Locating a crystal with a set basal-plane lattice thermal conductivity at 300 K among crystals that contain lithium

Among 12 crystals that contain lithium, a basal-plane lattice thermal conductivity at 300 K of 4.79 W/(m K), within 1.00 W/(m K), is sought. Each candidate is calculated in turn with PBEsol in Quantum ESPRESSO. The Debye temperature of each candidate, known from earlier calculations, is listed below.

| candidate | elastic Debye temperature (K) |
|---|---|
| Li4SeS (P4/mmm) | 461.7 |
| LiBeP (P4/nmm) | 665.4 |
| LiGeBSe4 (I-4) | 235.7 |
| Li2ZrN2 (P-3m1) | 790.3 |
| LiScS2 (R-3m) | 482.9 |
| Li3P (P6_3/mmc) | 655.5 |
| CaLi2GeO4 (I-42m) | 538.6 |
| LiAlO2 (R-3m) | 922.1 |
| LiGaO2 (I4_1/amd) | 676.1 |
| Li6NCl3 (P-3m1) | 517.1 |
| LiNbO2 (P6_3/mmc) | 675.5 |
| LiO (P6_3/mmc) | 777.7 |

Earlier results for crystals that contain lithium show that a higher Debye temperature mostly goes with a higher basal-plane lattice thermal conductivity at 300 K. This guides the choice of candidates.

For LiO, the first candidate, the basal-plane lattice thermal conductivity at 300 K is 6.25 W/(m K). The value lies above the target, so LiGaO2 is chosen for its lower Debye temperature, 676.1 K. It yields 8.88 W/(m K). The result for LiGaO2 moved away from the target, against the rule of thumb, so Debye temperature is not all that counts. Being above the target, the result points toward a lower Debye temperature, so we calculate CaLi2GeO4 (538.6 K) and find 7.84 W/(m K). Too high. Next is a crystal with a lower Debye temperature: LiScS2, at 482.9 K. It gives 7.28 W/(m K). This is too high, so the next candidate has a lower Debye temperature: Li4SeS, with 461.7 K. It gives 8.57 W/(m K). Against the rule of thumb, Li4SeS moved the result away from the target. The Debye temperature does not decide alone. A candidate with a lower Debye temperature was needed because the result was too high. LiGeBSe4, with 235.7 K, gave 4.63 W/(m K). The result is within the tolerance. This crystal is the one sought, found after six runs.